Here we search 8 crystals that contain calcium for one with a density of 3.1 g/cm³, with a tolerance of 0.1 g/cm³. Each step is a PBE calculation in VASP for a single candidate.

Each candidate's mean atomic mass is known in advance and appears in the table.

| candidate | structure | mean atomic mass (u) |
|---|---|---|
| CaB | P-3m1 | 25.44 |
| Ca3H | Cu3Au type | 30.31 |
| Ca2Cu5 | F-43m | 56.84 |
| Ca2P3 | P4/mbm | 34.62 |
| CaO | P6_3/mmc | 28.04 |
| CaLi | WC type | 23.51 |
| Ca3As | P6/mmm | 48.79 |
| Ca3H | Fm-3m | 30.31 |

A useful pattern from earlier results: among crystals that contain calcium, a higher mean atomic mass mostly comes with a higher density. We will use this as a guide. The first candidate is Ca3H (Fm-3m), and its density comes out as 1.4 g/cm³. The result is below the target. Following the rule of thumb, we move to a higher mean atomic mass and choose Ca2Cu5 (56.84 u), which gives 3.6 g/cm³. A linear estimate from the last two results suggests a mean atomic mass of about 50.81 u. Among the crystals still left, Ca3As is nearest, at 48.79 u. Its result is 2.7 g/cm³. The search is now finished, and it has not found the crystal we were after. From the rule behind the search and the values computed so far, the mean atomic mass should fall between 48.79 u and 56.84 u. Checking the remaining candidates shows that none of them is in this range. The nearest result came from Ca3As, at 2.7 g/cm³.